I wanted to find, among 12 crystals of space group P4mm that contain tungsten, one with an elastic constant C12 of 131.1 GPa give or take 4.0 GPa. Each candidate was calculated in turn with PET-MAD-S 1.6 in UPET 0.3.1. Here is the formation energy for each candidate, taken from earlier calculations:

```
candidate	formation energy (eV/atom)
Ta3WMo4N4	-0.709
Nb2W2CN	-0.607
Ti2TaWN2	-0.624
W2Si3Ge	-0.184
Ta2NbRu4W	-0.190
TaWSi2Ge2	-0.142
Ti3Al11W2	-0.307
Ti2Al10W3Mo	-0.206
Ti2TaAl10W3	-0.214
WMoSi2Ge2	-0.159
NbWSi2Ge2	-0.196
TiWGe2	-0.161
```

Among crystals of space group P4mm that contain tungsten, a higher formation energy has mostly gone with a lower elastic constant C12 in earlier results. I relied on that when picking candidates.

First I calculated W2Si3Ge and got 109.4 GPa. To bring the value up, Ti3Al11W2 is chosen for its lower formation energy (−0.307 eV/atom). Result: 129.6 GPa. This is the one, and the search ends here.